## The strain normal to the plane of MgHgS2 (P-4m2) as a function of biaxial strain in the (001) plane

The question here concerns MgHgS2 (P-4m2): for what biaxial strain in the (001) plane is its strain normal to the plane equal to 3.30 %, within 0.30 %? I address it with PBEsol, as implemented in VASP. The available data are limited to the settings -2, -1, +1 and +2 %.

The run at +2 %, with which I began, gives -3.25 %. It is known that a crystal that is stretched in a plane usually gets thinner across it. With the current value too low, this points me towards +1 %, where the result is -1.61 %. From the last two runs, a linear estimate puts the target at roughly -2.0 %. At -2 %, the nearest available setting, the result is 3.12 %. This lies within the tolerance of the target, so I end the search here, after three runs.

The following table gathers the runs described above in the order in which they were made.

```
strain (%)  normal strain (%)
2                       -3.25
1                       -1.61
-2                       3.12
```